We have 10 crystals with the wurtzite structure. We want one whose minimum direct gap is 5.1 eV, give or take 0.2 eV. Candidates are calculated one by one with HSE06@PBE in GPAW 26.7.0. Structural relaxation was done first, with LDA, not with the method used for the values here.

The mean atomic mass is already known for every candidate. It is listed below.

```
candidate  mean atomic mass (u)
AlN                       20.49
BP                        20.89
AlSb                      74.37
CdSe                      95.69
GaP                       50.35
CdS                       72.23
ZnTe                      96.49
GaN                       41.87
BN                        12.41
GaAs                      72.32
```

We use a rule from earlier results for crystals with the wurtzite structure. A higher mean atomic mass usually comes with a smaller minimum direct gap. This guides the choice.

First up is AlSb, with a result of 1.6 eV.

The value falls short. We choose GaN next, since its mean atomic mass, 41.87 u, is lower. It gives 3.4 eV.

Too low. The next candidate should have a lower mean atomic mass. We take AlN (20.49 u), which gives 5.7 eV.

A straight line through the last two results puts the target at a mean atomic mass of about 26.07 u. Of the candidates left, BP comes nearest, at 20.89 u, and it gave 3.6 eV.

Consider where the search has led. The rule we followed, together with the results, puts the mean atomic mass of the wanted crystal between 20.49 u and 20.89 u. We have no untried candidate in that range, so the search stops. Of all the results, that of AlN came nearest, at 5.7 eV.